**Selecting from films with (100) faces by ionisation energy**

We are given 8 films with (100) faces. We look for one whose ionisation energy equals 4.44 eV to within 0.05 eV. Each candidate is calculated separately with rev-vdW-DF2 in CP2K 2026.2. Before these calculations, all structures had been relaxed with r2SCAN.

For each candidate, the band gap is known from earlier work. We list them here.

```
candidate        crystal structure    film  band gap (eV)
Ag2HgSiTe4(100)              I-42m   6.3 Å          1.026
SrAgSF(100)                 P4/nmm   6.1 Å          0.499
Al4GaSb5(100)                 Imm2   8.7 Å          0.781
ZrSe2(100)                  Pca2_1  10.0 Å          0.868
BaMgSi(100)                 P4/nmm   4.6 Å          0.254
In3As2P(100)                 I-4m2   6.4 Å          0.481
AlInTl2Se4(100)              I-42m   4.0 Å          1.064
Sn4PbTe4Se(100)             I4/mmm   4.4 Å          0.968
```

We can use a trend found in earlier results for films with (100) faces. In these crystals, the ionisation energy is mostly higher where the band gap is larger. That guides our choice.

1. A first calculation for BaMgSi(100) yields an ionisation energy of 2.26 eV.
2. The result falls short of the target. The next candidate should have a larger band gap. We take ZrSe2(100), whose band gap is 0.868 eV, and obtain 4.43 eV.

This is within the tolerance. So this crystal is the one we were looking for.